## Tuning the volume per atom of BaSe (rock salt) by biaxial strain in the (001) plane

The aim is to find the biaxial strain in the (001) plane at which BaSe (rock salt) has a volume per atom of 36.19 Å³, within 0.07 Å³. Method: PET-OMAD-S in UPET. Runs are possible only at the following settings: -0.75, 0, +0.75 and +1.5 %.

At 0 % the result is 35.31 Å³. The current value is too low. It is known that stretching a crystal usually gives it more volume. This points to +0.75 %, and the run there gives 35.76 Å³.

By a straight line through the last two points, the target lies at about +1.47 %. +1.5 % is the nearest setting and gives 36.22 Å³. This is within the tolerance of the target, so the search ends.